### Searching over the pressure to reach a target lattice parameter b for ZrRu3N4 (Cmmm)

For ZrRu3N4 (Cmmm), we looked for the pressure at which the lattice parameter b was 8.56 Å, give or take 0.01 Å. We ran PBEsol in VASP at one setting after another. We could only run calculations at 0, 3, 6 and 12 GPa, so we limited the search to these settings.

The first run, at 0 GPa, gave 8.66 Å. We were too high at this stage. Since pressure usually shortens the lattice parameters, we moved to 6 GPa, on the side that should correct this. That run gave 8.61 Å. We drew a straight line through the last two results. It crossed the target at about 12.0 GPa, so we ran the nearest available setting, 12 GPa, and got 8.56 Å. This was within the tolerance, so the search stopped here.

The following table summarizes each run described above, from the first to the last.

```
pressure (GPa)  b (Å)
0                8.66
6                8.61
12               8.56
```